Setting the strain normal to the plane of AlAs (zinc blende) by means of the biaxial strain in the (111) plane

The question here is at which biaxial strain in the (111) plane the strain normal to the plane of AlAs (zinc blende) reaches -1.200 %, within 0.100 %. I answered it with MACE-MPA-0+D3(BJ) calculations in MACE. I could run the calculations only at the following settings: -2, -1, +1 and +2 %.

A first run at -2 % resulted in 1.514 %.

The last result was too high, and because a crystal that is stretched in a plane usually gets thinner across it, the following run used -1 %. It returned 0.754 %.

The last two runs, joined by a straight line, point to about +1.6 %. I therefore calculated at +2 % and obtained -1.454 %.

With the target bracketed by -1 % and +2 %, I chose +1 %, which lies in between, and obtained -0.739 %.

This search found no suitable setting. For the neighbouring settings +1 % and +2 %, the results lie on either side of -1.200 %, each outside the tolerance. I take +2 %, at -1.454 %, as the closest, and linear interpolation suggests about +1.6 %.